Using PBEsol in GPAW 26.7.0, we calculated the maximum atomic spin moment of one candidate at a time, looking among 11 crystals of space group P4/nmm for a value of 2.28 μB within 0.10 μB. Each candidate's mean nearest-neighbour distance had been calculated earlier. The values were as follows.

| candidate | mean nearest-neighbour distance (Å) |
|---|---|
| MnCdBi2 | 2.988 |
| LaFeAsO | 2.331 |
| NiCu | 2.454 |
| CeAuSb2 | 3.004 |
| LaCoAsO | 2.334 |
| MnCdSb2 | 2.848 |
| MnAlPb | 2.654 |
| MgMnSb2 | 2.832 |
| Mn2As | 2.407 |
| AlCo | 2.400 |
| YFeAsO | 2.260 |

Earlier data on crystals of space group P4/nmm showed a larger mean nearest-neighbour distance mostly paired with a larger maximum atomic spin moment. The next candidate was chosen with this in mind.

1. The search started with NiCu. Its maximum atomic spin moment was 0.39 μB.
2. Since the value was below the target, the search moved to a larger mean nearest-neighbour distance with MnCdSb2, at 2.848 Å, which gave 3.16 μB.
3. The linear estimate from the last two runs was a mean nearest-neighbour distance of about 2.723 Å. Among the crystals left, MnAlPb, at 2.654 Å, was nearest, and its calculation gave 2.28 μB.

With the value inside the tolerance around the target of 2.28 μB, this crystal was the answer, found after three runs.